This brief records a search among 11 crystals of space group P4/nbm for a formation energy of -0.4357 eV/atom (tolerance 0.1000 eV/atom). Each candidate is calculated in turn with VASP at the PBEsol level.

The candidates and their mean atomic mass, which is already known, are given below.

| candidate | mean atomic mass (u) |
|---|---|
| ZrTiO4 | 34 |
| LaIn6 | 118 |
| LaSi6 | 44 |
| LaGa6 | 80 |
| ZrGeO4 | 38 |
| MnNiCl4 | 43 |
| ZrSiO4 | 31 |
| Cd4Pt | 129 |
| PtSn4 | 134 |
| MnNiBr4 | 72 |
| LaAl6 | 43 |

In earlier results for crystals of space group P4/nbm, the mean atomic mass and the formation energy mostly rise together, so that a higher mean atomic mass tends to accompany a higher formation energy. This informs the choice of candidate.

1. The first result, for ZrGeO4, is -2.6585 eV/atom.
2. Since the value falls short of the target, the next candidate has a higher mean atomic mass. This is LaIn6 (118 u), which yields -0.2702 eV/atom.
3. Being too high, the last result points to a lower mean atomic mass. LaGa6, with 80 u, is calculated next and gives -0.3981 eV/atom.

With this result inside the tolerance, the crystal is identified and the search stops.